Candidates from a set of 14 crystals that contain copper are calculated one at a time with EAM in LAMMPS 22 Jul 2025, until one shows a bulk modulus of 166.6 GPa within 2.0 GPa. Earlier calculations provide the volume per atom for every candidate, as the following table shows.

| candidate | structure | volume per atom (Å³) |
|---|---|---|
| Cu7Pd | Pmm2 | 12.4 |
| Cu6Ag | C2/m | 12.7 |
| Co2Ni2Cu | Immm | 11.2 |
| Ni2Cu3 | Immm | 11.6 |
| Cu7Au | P-6m2 | 12.6 |
| Al5Cu | C2/m | 15.9 |
| CoNi2Cu | P3m1 | 11.3 |
| Co5Cu3 | R-3m | 11.4 |
| Co2Ni2Cu | R-3m | 11.2 |
| Ni2Cu5 | R-3m | 11.6 |
| CoNi5Cu2 | Pm | 11.1 |
| Cu6AuPd | Fm-3m | 12.9 |
| Ni3CuAg2 | P3m1 | 13.6 |
| FeCo2Ni4Cu | Pmm2 | 11.2 |

We rely on earlier results for crystals that contain copper, in which a larger volume per atom mostly accompanies a lower bulk modulus, to select among the candidates.

We start with Cu6Ag, whose bulk modulus comes out at 141.3 GPa. This is too low, so we turn to a crystal with a smaller volume per atom: Co2Ni2Cu (R-3m), with 11.2 Å³, gives 164.8 GPa. This crystal is the one sought, and the search ends.